Finding a crystal with a set elastic constant C11 among crystals of space group P3m1 that contain carbon

The question was which of 10 crystals of space group P3m1 that contain carbon has an elastic constant C11 of 403.23 GPa, within 10.00 GPa. We calculated the elastic constant C11 for one candidate at a time with PET-OMat-S in UPET.

Each candidate's formation energy had been calculated earlier. These values are given below.

| candidate | formation energy (eV/atom) |
|---|---|
| HfTaVC3 | −0.6884 |
| NbSi5C6 | −0.1095 |
| Si4SnC5 | 0.0583 |
| Ti2WSiC4 | 0.0366 |
| VSi4C5 | −0.1226 |
| TaCr3CN3 | −0.4810 |
| Ti4MoAs4C | −0.5388 |
| TaSi7C8 | −0.1612 |
| Si3Ge2C | 0.3212 |
| Ta2Mo3CN4 | −0.6373 |

Earlier results for crystals of space group P3m1 that contain carbon showed that those with a higher formation energy mostly have a lower elastic constant C11. This guided the choice of candidates.

A first calculation for Ti2WSiC4 gave 269.69 GPa. The result fell short of the target, so we went to TaSi7C8, whose formation energy of −0.1612 eV/atom is lower. It gave 429.63 GPa. A straight line through the last two results put the target at a formation energy of about −0.1286 eV/atom. The nearest remaining candidate was VSi4C5 (−0.1226 eV/atom), which gave 425.04 GPa. The value was above the target. We moved to a higher formation energy and took NbSi5C6 (−0.1095 eV/atom), which gave 408.63 GPa. The result was within the tolerance, and the search ended with this crystal.